Locating a crystal with a given transverse speed of sound among crystals that contain bismuth

A transverse speed of sound of 0.83 km/s is wanted, within 0.07 km/s. The candidates are 13 crystals that contain bismuth. Each is calculated in turn, with MACE-MPA-0 in MACE 0.3.16. Earlier work provides mean nearest-neighbour distance for each candidate, as listed in the following table.

```
candidate,mean nearest-neighbour distance (Å)
Y2TaBiO7 (Imma),2.128
KBiO2 (R-3m),2.553
Mg4PbBi2P2 (P4/mmm),2.721
BiSbO4 (Cmmm),2.070
YBi2ClO4 (P4/mmm),2.418
Sr4Pd8BiSbAs4P2 (I4mm),2.705
Y4Bi3Sb (Pm-3m),3.158
ScRuBi2O6 (P4/mmm),2.160
ScNiBi (half-Heusler),2.712
Cd2Ag3BiO6 (C2/m),2.153
PtBi2 (I4/mmm),2.995
K2TaBiO6 (Amm2),2.165
NaTi2BiO6 (P4/mmm),2.097
```

Among crystals that contain bismuth, a larger mean nearest-neighbour distance has mostly been found together with a lower transverse speed of sound. The choice of candidates is guided by this.

For NaTi2BiO6, taken first, a transverse speed of sound of 3.78 km/s is found. Too high a value is found. Next comes PtBi2, whose mean nearest-neighbour distance is larger, at 2.995 Å. The result is 0.81 km/s. This crystal meets the requirement. The search is finished after two runs.